**Identifying a crystal with a target elastic constant C44 among crystals of space group I4/mmm that contain platinum**

Which of 11 crystals of space group I4/mmm that contain platinum has an elastic constant C44 of 88 GPa, within 4 GPa? We calculated the elastic constant C44 with MACE-MPA-0 in MACE 0.3.16, one candidate at a time.

For each candidate, the formation energy is already available from earlier calculations and is given in the table below.

```
candidate  formation energy (eV/atom)
ZrCo2Pt2                       −0.344
Co8Pt                          −0.012
AgPt2BiO4                      −0.525
NbAl5Pt2                       −0.676
HfCo2Pt2                       −0.397
Fe2Pd3Pt2                      −0.101
NbPt2                          −0.675
YAgPt2O4                       −1.218
Na2PtH4                        −0.440
Fe2NiPt                        −0.160
Fe2Ni3Pt2                      −0.063
```

The choice of candidates was guided by earlier results for crystals of space group I4/mmm that contain platinum, in which a higher formation energy mostly goes with a higher elastic constant C44. We began with Na2PtH4, for which the elastic constant C44 is 14 GPa. To raise the result, we selected a crystal with a higher formation energy: Co8Pt, at −0.012 eV/atom. Its calculation yields 145 GPa. Linear estimation from the two most recent results points to a formation energy of about −0.198 eV/atom. Among the remaining crystals, Fe2NiPt, with −0.160 eV/atom, is closest and gave 106 GPa. Fitting a straight line to the last two points, the target corresponds to a formation energy near −0.228 eV/atom. ZrCo2Pt2, at −0.344 eV/atom, is the nearest candidate left and yields 40 GPa. The search concluded without a match. On the basis of the results obtained and the rule that guided the selection, the desired crystal should have a formation energy between −0.344 eV/atom and −0.160 eV/atom, but none of the untried candidates falls within this interval. The closest result was that of Fe2NiPt, at 106 GPa.